For ScInW2O8 (P-3m1), I searched for the pressure that gives a band gap of 2.334 eV within 0.050 eV, using calculations with PBEsol in the unnamed plane-wave code. The settings available to me were 0, 2, 4, 6 and 8 GPa, and no others.

My first run, at 0 GPa, gave 3.225 eV.

Since I had started at one end of the range and the result was too high, I could only move in one direction. I chose 2 GPa next, and it gave 2.799 eV.

I drew a straight line through my last two results, which crosses the target near 4.2 GPa. The nearest setting available was 4 GPa, giving 2.490 eV.

The value was getting closer but had not reached the target yet. I therefore tried 6 GPa, a bit further on, which gave 2.232 eV.

I found no setting that works. The neighbouring settings 4 GPa and 6 GPa give results on either side of 2.334 eV, yet both are outside the tolerance. Of the two, 6 GPa comes closest with 2.232 eV, and a linear estimate puts the target at about 5.2 GPa.